At which strain along [010] under uniaxial stress does the Fermi velocity of TiPd (Pmma) reach 3.01 ×10⁵ m/s, within 0.02 ×10⁵ m/s? We answer this with r2SCAN calculations in VASP 6.6.1. Runs can be performed at 0, +1.5, +3 and +4.5 %, but not at any intermediate setting.

At 0 %, the first result is 3.17 ×10⁵ m/s. A value that is too high at an end setting leaves only one direction open. Moving that way, we try +3 % next and find 2.86 ×10⁵ m/s.

A straight line through the last two runs reaches the target at about +1.5 %. The nearest available setting, +1.5 %, gives 3.01 ×10⁵ m/s. This lies within the tolerance, which completes the search.